I look for the pressure that gives ZrHf2O6 (I4/mmm) a lattice parameter c of 15.2220 Å, within 0.0100 Å. Method: SevenNet-l3i5, run in SevenNet. My choice is limited to 0, 4, 8 and 12 GPa.

The first run, at 0 GPa, gives 15.3082 Å. So far the result is too high. I know that pressure usually shortens the lattice parameters. That points to 8 GPa, and there I got 15.1527 Å. The last two points, joined by a straight line, put the target near 4.4 GPa. Closest available: 4 GPa. It gives 15.2281 Å. That is within the tolerance, so I stop here.